Calculations with MACE-MPA-0+D3(BJ) in MACE are used to find which of 8 crystals with the zinc-blende structure has an elastic constant C12 of 39.8 GPa, within 3.0 GPa. They are made for one candidate at a time.

The table below lists the mean nearest-neighbour distance of each candidate, as known from earlier calculations.

\begin{tabular}{lr}
\hline
candidate & mean nearest-neighbour distance (Å) \\
\hline
InSb & 2.8261 \\
ZnO & 1.9915 \\
BAs & 2.0664 \\
BSb & 2.2805 \\
CdO & 2.2126 \\
GaAs & 2.4573 \\
AlAs & 2.4544 \\
InAs & 2.6528 \\
\hline
\end{tabular}

In earlier results for crystals with the zinc-blende structure, the crystals whose mean nearest-neighbour distance is larger mostly have an elastic constant C12 that is lower. This trend guides the choice.

1. The first candidate is BSb, whose elastic constant C12 comes out as 113.0 GPa.
2. To bring the value down, we move to a larger mean nearest-neighbour distance and take InSb, at 2.8261 Å. The calculation gives 39.0 GPa.

This crystal satisfies the search, which ends here after two runs.